Which of the crystals of space group I4mm that contain nitrogen has the wanted net spin moment per atom

Problem: which of 13 crystals of space group I4mm that contain nitrogen has a net spin moment per atom of 0.24 μB, within 0.01 μB? The net spin moment per atom is calculated with PBEsol in VASP, one candidate at a time.

For each candidate, earlier calculations provide the density of states near the Fermi level:

| candidate | DOS within 0.2 eV of the Fermi level (states/eV per atom) |
|---|---|
| Ti2CrC2N | 0.5 |
| Zr2VCN2 | 0.6 |
| Nb2VCN2 | 0.7 |
| HfTi3CrN5 | 0.4 |
| ZrTi3CrN5 | 0.4 |
| HfVRuN3 | 0.7 |
| Hf2VCN2 | 0.5 |
| HfTiCrN3 | 0.4 |
| HfCrAlN3 | 0.2 |
| Ti3CrMoN5 | 0.4 |
| HfCrRuN3 | 0.4 |
| ZrHfCrN3 | 0.4 |
| ZrCr2CN2 | 0.5 |

For crystals of space group I4mm that contain nitrogen, earlier results suggest that a higher density of states near the Fermi level mostly comes with a smaller net spin moment per atom. The candidates are picked with this in mind.

1. The search begins with Hf2VCN2, which gives 0.08 μB.
2. The result lies below the target, so ZrTi3CrN5, whose density of states near the Fermi level is lower at 0.4 states/eV per atom, is tried. It gives 0.24 μB.

The search therefore ends here, after two runs, with the crystal that reaches 0.24 μB.